# Screening crystals of three elements by formation energy

Among 11 crystals of three elements, we look for a formation energy of -0.3906 eV/atom, with a tolerance of 0.0500 eV/atom. The formation energy is calculated with rev-vdW-DF2 in VASP, one crystal after another.

Each candidate's mean atomic mass is available in advance, as listed below.

```
candidate        mean atomic mass (u)
Sn2Te3S (P3m1)                  108.7
PtSnSe4 (P2/m)                  104.9
PtReSe4 (P2/m)                  116.2
MoSnS4 (P2/m)                    57.1
SnPb5O8 (P-1)                    91.6
Mo4TeS7 (R3m)                    61.3
VWS4 (P-6m2)                     60.5
ZrSeS (R3m)                      67.4
FeH2O2 (P-3m1)                   18.0
Sn3Se2S4 (P3m1)                  71.4
ZrTeS2 (Pm)                      70.7
```

Earlier results for crystals of three elements show that those with a higher mean atomic mass mostly have a higher formation energy. This guides the choice of candidates.

1. Our first choice is SnPb5O8, with a result of -1.2958 eV/atom.
2. Since the value is too low, we move to Sn2Te3S, which has a higher mean atomic mass (108.7 u). The result is -0.0980 eV/atom.
3. From the last two results, a linear estimate suggests a mean atomic mass of about 104.5 u. We take PtSnSe4, the nearest remaining crystal at 104.9 u, and get -0.3778 eV/atom.

So this is the crystal that matches the target of -0.3906 eV/atom, and the search ends.